Goal: one of 11 crystals of space group R3m with a maximum zone-centre phonon frequency without LO shift of 246.4 cm⁻¹, within 20.0 cm⁻¹. Candidates are calculated singly with PET-OMAD-S in UPET.

The candidates and their known mean atomic mass are as follows.

```
candidate     mean atomic mass (u)
NbVPC                         46.7
Si4Ge5Sn                      59.4
Ga4In3Sb2As5                  88.7
GePbTeSe                     121.6
K4ZnAsP                       46.8
K4ZnSbAs                      59.8
B5As2PN2                      26.3
Zn5SeS4                       53.4
Ga7AsN6                       46.2
Mg3Cd4Se5S2                   70.1
Ge2SnPb2                     135.7
```

In earlier results for crystals of space group R3m, the maximum zone-centre phonon frequency without LO shift mostly went down when the mean atomic mass went up. This guides the search.

For K4ZnSbAs, the first candidate, the maximum zone-centre phonon frequency without LO shift comes out as 309.9 cm⁻¹. Above the target. A crystal with a higher mean atomic mass comes next, Mg3Cd4Se5S2 with 70.1 u, giving 352.4 cm⁻¹. The rule of thumb fails for Mg3Cd4Se5S2: its result is further from the target. So the mean atomic mass does not settle it, and I keep searching. To bring the value down I chose Ga4In3Sb2As5, whose mean atomic mass of 88.7 u is higher. Its result is 249.0 cm⁻¹. So the answer is Ga4In3Sb2As5, with 249.0 cm⁻¹, reached after three runs.